Pressure required for a target change in volume per atom in Ni2PtSi3Ge3 (Amm2)

The aim is the pressure at which Ni2PtSi3Ge3 (Amm2) has a change in volume per atom of -8.20 %, within 0.30 %. Runs with PBEsol in VASP 6.6.1 are used to find it. Runs are available only at 4, 8, 12 and 16 GPa.

A first calculation at 16 GPa yields -10.14 %. With the extreme setting, the first result was too low. The search therefore continued on the one remaining side with 8 GPa, which gave -5.96 %.

A linear estimate from the last two results puts the target near 12.3 GPa. The closest setting is 12 GPa, which gives -8.19 %. The value is close enough to the target, so no further run is needed. The search took three runs.